We look for a density of 7.487 g/cm³, within 0.080 g/cm³, among 14 crystals that contain strontium. One crystal is calculated at a time. The method is LDA, and the program is VASP 6.6.1.

Each candidate has a known mean atomic mass. These values are listed here.

\begin{tabular}{lrr}
\hline
candidate & structure & mean atomic mass (u) \\
\hline
SrAg2Si2 & I4/mmm & 71.9 \\
SrO & rock salt & 51.8 \\
Sr2TiSnO6 & Amm2 & 43.8 \\
SrMn2As2 & P-3m1 & 69.5 \\
BaSrO2 & P-6m2 & 64.2 \\
Sr2ZrRuO6 & I4/m & 46.4 \\
SrAg2Sn2 & I4/mmm & 108.2 \\
SrVSeO2 & P4/mmm & 49.9 \\
Sr2HfTiO6 & Amm2 & 49.8 \\
Sr2NbAlO6 & P4/mmm & 39.1 \\
SrCdO2 & R-3m & 58.0 \\
Sr2GePbO6 & Fm-3m & 55.1 \\
BaSr2Al3Si3H3 & R3 & 40.1 \\
Sr2TiSnO6 & I4/m & 43.8 \\
\hline
\end{tabular}

Candidates are chosen with one trend in mind. In earlier results for crystals that contain strontium, those with a higher mean atomic mass mostly show a higher density.

The first candidate is SrCdO2. Its density comes out as 6.769 g/cm³. This is too low. So a crystal with a higher mean atomic mass is next: SrAg2Si2, with 71.9 u. It gives 6.278 g/cm³. SrAg2Si2 did not follow the tendency. Its result is further from the target. The mean atomic mass is not the whole story, and the search goes on. Since the result is below the target, I chose a crystal with a higher mean atomic mass, namely SrAg2Sn2 (108.2 u), which gave 7.481 g/cm³. This crystal meets the target. No further candidates were checked.